## Which pressure sets the lattice parameter c of ZrTiO4 (P-4m2) to a given value

For ZrTiO4 (P-4m2), I searched for the pressure that gives a lattice parameter c of 5.04 Å within 0.01 Å, using PBEsol in GPAW. Only 0, 2, 4 and 8 GPa can be run, and nothing in between.

A first run at 0 GPa yields 5.14 Å.

The value so far is too high. Since pressure usually shortens the lattice parameters, the next setting to try is 4 GPa, which gives 5.08 Å.

The last two runs, joined by a straight line, reach the target at roughly 6.7 GPa. At 8 GPa, the nearest possible setting, the result is 5.04 Å.

The target was 5.04 Å, and this result is within the tolerance, which ends the search.

All runs described above, in the order they were made:

```
pressure (GPa),c (Å)
0,5.14
4,5.08
8,5.04
```